Search among crystals that contain aluminium for a target volume per atom

Sought is a crystal among 12 crystals that contain aluminium whose volume per atom is 11.84 Å³ (within 0.30 Å³). Candidates are calculated one after the other with PBEsol, using VASP. The mean atomic mass is already known for each candidate and is listed below.

```
candidate             mean atomic mass (u)
Sc3AlN4 (P-43m)                       27.2
AlCu (rock salt)                      45.3
Al2Pt (antifluorite)                  83.0
TiAl2 (Fddd)                          33.9
AlGa7N8 (P3m1)                        39.2
Al2Cu (P1)                            39.2
ScAl2N3 (Cmc2_1)                      23.5
Al2Cu (I4/mmm)                        39.2
Al3Ga5N8 (Cm)                         33.9
ScAl2As3 (Imm2)                       53.9
AlGa7As8 (F-43m)                      69.7
MgAl2Ge2 (P-3m1)                      44.7
```

Earlier results for crystals that contain aluminium show that those with a higher mean atomic mass mostly have a larger volume per atom. This was used to guide the choice of candidates. A first calculation for AlCu yields 15.52 Å³. Since the value is too high, a lower mean atomic mass is looked for. Sc3AlN4 (27.2 u) is chosen and gives 13.25 Å³. Following a straight line through the last two results, a mean atomic mass of about 16.0 u should fit. ScAl2N3, with 23.5 u, is the nearest remaining and gives 11.48 Å³. Search outcome: no match. According to the guiding rule and the values computed so far, the wanted crystal should have a mean atomic mass in the range 23.5 u to 27.2 u. No candidate left untested falls within this range. The closest value, 11.48 Å³, was given by ScAl2N3.